Finding a crystal with a given density among crystals of space group Pmm2

The question here is which of 13 crystals of space group Pmm2 has a density of 3.73 g/cm³, within 0.30 g/cm³. The density is calculated with SevenNet-l3i5 in SevenNet, one candidate at a time.

Each candidate's mean atomic mass is known in advance and appears in the table below.

```
candidate,mean atomic mass (u)
Zn4PdPt3,119.15
InBSbP,69.59
Na4Mg2SeS3,31.57
Al5GaAs6,54.51
Mg3Ga2Pt3,99.70
MgZnHg2Se4,100.84
Al5InSb2As4,66.08
Zr2HfSiN4,55.63
Cd8Te3Se3S2,98.94
HfTi2Pb3O9,69.32
Ni2SiGe,54.53
ZrTiSnPbO6,56.10
Al2In2As3P,67.42
```

For crystals of space group Pmm2, earlier results suggest that a higher mean atomic mass usually comes with a higher density, and the search follows this.

For the first candidate, Zn4PdPt3, the density comes out as 13.27 g/cm³. Since the result exceeds the target, the next choice is Na4Mg2SeS3, whose mean atomic mass of 31.57 u is lower. It yields 2.01 g/cm³. A straight line through the last two results puts the target at a mean atomic mass of about 44.95 u. Of the remaining candidates, Al5GaAs6 comes nearest (54.51 u), and it gives 3.83 g/cm³. This crystal is the one the search was for. It took three runs to find it.